**Selection of crystals that contain ruthenium with a given transverse speed of sound**

We search 9 crystals that contain ruthenium for a transverse speed of sound of 2.217 km/s, within 0.030 km/s, calculating one candidate at a time with SevenNet-0 in SevenNet. Values of the volume per atom for all candidates were available from earlier calculations and are collected below.

| candidate | volume per atom (Å³) |
|---|---|
| RuW2MoC4 (Pmm2) | 10.47 |
| PtRuSiGe (Pmn2_1) | 15.19 |
| Ti2RuBiO6 (R3) | 11.67 |
| Co3Ru (Cmc2_1) | 11.57 |
| Ta2IrRuO8 (Cmmm) | 11.48 |
| MnAl2Ru (P4/mmm) | 13.43 |
| Co2Ni2RuSi10 (I4mm) | 13.52 |
| Zr4Pt3RuSi4 (Pm) | 16.55 |
| Au4Ru (R-3m) | 17.10 |

The choice is guided by earlier results for crystals that contain ruthenium, in which a larger volume per atom mostly coincides with a lower transverse speed of sound.

The search begins with RuW2MoC4. Its transverse speed of sound is 2.599 km/s. This lies above the target. With its larger volume per atom of 11.67 Å³, Ti2RuBiO6 is calculated next and gives 2.103 km/s. A linear estimate from the last two results places the target near a volume per atom of 11.39 Å³. The closest remaining candidate is Ta2IrRuO8, at 11.48 Å³, with 2.597 km/s. The result exceeds the target. The next candidate therefore has a larger volume per atom: Co3Ru (11.57 Å³), which gives 2.237 km/s. This crystal meets the target of 2.217 km/s within the tolerance, and the search stops.